r2SCAN calculations with GPAW locate the biaxial strain in the (001) plane giving Ga2AsP (P-4m2) a band gap of 1.29 eV (tolerance 0.01 eV). Calculations are available only at -3, -2, -1 and 0 %.

A first calculation at 0 % yields 1.55 eV. An end setting was tried first, and its result exceeded the target. Settings on one side are left, so -1 % is run next, yielding 1.52 eV. The last step did not go far enough. The next run, at -2 %, gives 1.41 eV. From a straight line through the last two points, the target lies near -3.1 %. The run at -3 %, closest to it, yields 1.29 eV. This is within tolerance, and the search ends.